**Determination of the pressure at which TiTaSi2 (Pm) attains a prescribed density**

Runs at different values of the pressure were performed with r2SCAN in VASP 6.6.1 in order to bring the density of TiTaSi2 (Pm) to 8.071 g/cm³, within 0.020 g/cm³. Runs are possible at 0, 2.5, 5 and 7.5 GPa only, and no other settings were considered.

A first run at 0 GPa gives 7.815 g/cm³. It is known that pressure raises the density. With the value so far too low, 5 GPa was therefore calculated next, giving 8.061 g/cm³. This is within the tolerance of the target, 8.071 g/cm³, and the search was ended after two runs.